**Dependence of the band gap of Rb2TaNbO6 (Pmm2) on pressure**

At which pressure does the band gap of Rb2TaNbO6 (Pmm2) come to 2.48 eV, within 0.02 eV? This is determined from r2SCAN calculations carried out in GPAW 26.7.0. Only the settings 0, 5, 10 and 20 GPa are accessible to the calculations.

The first run, at 0 GPa, gives 2.72 eV. The search began at an extreme of the available settings. The value obtained there was too high, which leaves only settings on one side. Of these, 5 GPa is taken next and gives 2.49 eV. With this result inside the tolerance, the search ends.